## Finding a target mean nearest-neighbour distance among crystals that contain calcium

The target is a mean nearest-neighbour distance of 2.13 Å, with a tolerance of 0.04 Å, among 10 crystals that contain calcium. Each candidate is calculated separately with PBE in Quantum ESPRESSO.

For each candidate the mean atomic mass is already available, as listed here.

| candidate | structure | mean atomic mass (u) |
|---|---|---|
| CaCuO2 | P4/mmm | 33.9 |
| Ca2InGe | Fmmm | 66.9 |
| CaZrSb2 | R-3m | 93.7 |
| CaTi2SnO6 | P4/mmm | 35.1 |
| BaCaLuAsO6 | F-43m | 52.3 |
| CaZrO3 | cubic perovskite | 35.9 |
| CaNi2Si2 | I4/mmm | 42.7 |
| SrCa3Pb12 | Im-3m | 168.4 |
| Ca3PI3 | Pm-3m | 76.0 |
| Ca2Hg3Sn | R-3m | 133.4 |

Among crystals that contain calcium, a higher mean atomic mass has mostly gone with a larger mean nearest-neighbour distance in earlier results, so the next candidate is chosen accordingly.

The search begins with CaCuO2, which gives 2.08 Å.

That is too low, so the next pick has a higher mean atomic mass: CaZrO3, with 35.9 u. It gives 2.24 Å.

Too high. The next candidate is CaTi2SnO6, whose mean atomic mass is lower at 35.1 u, and it gives 2.11 Å.

That is within the tolerance, so this crystal is the one being looked for.